**Dependence of the mean nearest-neighbour distance of BiSb3Te4Se2 (Cm) on the share of Te replaced by S and choice of a working point**

For BiSb3Te4Se2 (Cm), the share of Te replaced by S is to be found at which the mean nearest-neighbour distance comes to 2.891 Å ± 0.008 Å. Each setting is calculated with PBE+D4 in CP2K 2026.2. The possible settings for a run are limited to 0, 25, 50, 75 and 100 %, so the answer has to be found among these values.

A first calculation at 50 % returns 2.838 Å. The result falls short of the target. With only one run the direction is unclear, so 75 % is tried as a second point and gives 2.793 Å. From the last two results a linear estimate of 21 % follows. The nearest available setting to this is 25 %, which gives 2.886 Å. The result lies close enough to the target of 2.891 Å, and the search stops after three runs.